Exercise: search 8 crystals that contain scandium for a minimum direct gap of 2.693 eV. The tolerance is 0.080 eV. We calculate one candidate at a time with PBEsol+U in SIESTA. The geometries used here come from an earlier relaxation with PBEsol.

The mean atomic mass of each candidate is already known. It is listed below.

```
candidate           mean atomic mass (u)
ScGaCu2O4 (C2/m)                   38.22
ScIn2Cu3O6 (C2/m)                  46.77
ScAlCu2O4 (C2/m)                   32.88
YScAl2O6 (I-42m)                   28.38
Sc3PO7 (R3m)                       25.26
ScInCu2O4 (C2/m)                   43.86
KScTi2O6 (Pmm2)                    27.58
ScGa3Cu4O8 (P-3m1)                 39.77
```

Among crystals that contain scandium, a higher mean atomic mass mostly goes with a smaller minimum direct gap. This is known from earlier results. It helps us choose the next candidate. A first calculation for ScGa3Cu4O8 yields a minimum direct gap of 1.937 eV. Too low. Next comes ScAlCu2O4, with a lower mean atomic mass of 32.88 u. It yields 2.353 eV. We draw a straight line through the last two results. It reaches the target near a mean atomic mass of 27.25 u. The closest candidate left is KScTi2O6 (27.58 u), which gives 3.549 eV. This is too high. So we choose a crystal with a higher mean atomic mass: YScAl2O6, with 28.38 u. It gives 2.989 eV. Consider the range that the search rule and the earlier results allow. The wanted mean atomic mass lies between 28.38 u and 32.88 u. We check the untried candidates against this range. None of them falls inside it. The best result remains 2.989 eV, obtained for YScAl2O6.